At what strain along [11-20] under uniaxial stress does the transverse strain of Cs2GeSnI6 (R3m) reach -0.67 %, within 0.07 %? To be settled by PBEsol calculations in GPAW 26.7.0. We are restricted to -2, -1, +1 and +2 %. Any other setting cannot be run.

First run at -2 %: 0.70 %. The result is too high, and a crystal that is stretched in one direction usually shrinks across it. Moved to +1 % accordingly, which gives -0.33 %. A straight line through the last two runs reaches the target at about +2.0 %. Nearest available setting is +2 %, which gives -0.65 %. Inside the tolerance, so search finished. Total: three runs.